### Which of the crystals of space group Ibam has the wanted lattice parameter b

Which of these 12 crystals of space group Ibam reaches a lattice parameter b of 14.0888 Å? A miss of up to 0.0900 Å is allowed. We compute the lattice parameter b of one candidate after another, using PBE in CP2K.

The table below gives the known mean atomic mass of each candidate.

```
candidate  mean atomic mass (u)
Rb2MnTe2                     96
Ba2I2O                      109
Ba2SI2                      112
Rb2MnSe2                     77
K2MnTe2                      78
Sr2CdP2                      70
Sr2I2O                       89
MgSiO3                       20
Ba2ZnSb2                    117
Ba2SeI2                     121
Sr2HgP2                      88
Ba2ZnBi2                    152
```

In crystals of space group Ibam, mean atomic mass and lattice parameter b mostly move together. Those with a higher mean atomic mass tend to have a larger lattice parameter b. We choose with this in mind. We begin with Ba2ZnSb2. It gives 14.3585 Å. Too high. The next candidate should have a lower mean atomic mass. We take Ba2I2O (109 u), which gives 14.0873 Å. That is the crystal we wanted. It took two runs.